Volume per atom of Zn5TeC2 (P-62m) as a function of biaxial strain in the (0001) plane

Question: at which biaxial strain in the (0001) plane does the volume per atom of Zn5TeC2 (P-62m) reach 16.019 Å³, within 0.060 Å³? Calculations with PBE+D3 in GPAW answer it. Only the following settings are available: -3, -2, -1 and 0 %.

First run: 0 %, giving 16.461 Å³.

Because stretching a crystal usually gives it more volume and the current value is too high, the next setting to try is -1 %. This yields 16.172 Å³.

Not far enough yet. Continuing in the same direction, the run at -2 % gives 15.888 Å³.

No setting meets the tolerance. -2 % and -1 % are neighbouring settings. The target 16.019 Å³ lies between their results, but neither result is close enough. The closer one is -2 %, with 15.888 Å³. A straight line between the two results reaches the target at about -1.5 %.